## Which biaxial strain in the (0001) plane gives AlGaIn2O6 (R3) the wanted volume per atom

I want to know at which biaxial strain in the (0001) plane the volume per atom of AlGaIn2O6 (R3) reaches 11.12 Å³, within 0.02 Å³. I answer this with PBE calculations in Quantum ESPRESSO 7.5. The available runs cover 0, +0.8, +1.6 and +2.4 % and nothing in between.

My first calculation is at 0 %. It gives 11.00 Å³. With the value too low, I used what is known from physics: stretching a crystal usually gives it more volume. That pointed me to +0.8 %, and the run gave 11.11 Å³. This result meets the target within the tolerance, and two runs were enough.